The target here is a volume per atom of 9.610 Å³ for YAl3O6 (R3), accepted within 0.007 Å³. Runs at different values of the strain along [0001] under uniaxial stress are calculated with PBEsol in VASP until one meets it. The set of settings for which runs can be carried out is fixed to 0, +0.8, +1.6 and +2.4 %.

The starting point is +1.6 %, and the result there is 9.707 Å³. The next setting follows from the fact that stretching a crystal usually gives it more volume. Since the value so far is too high, the run is made at 0 %, and the result is 9.608 Å³.

With this result inside the tolerance, the workflow stops, having used two runs in total. An interpolation between the runs puts the point of exactly 9.610 Å³ at about +0.032 %.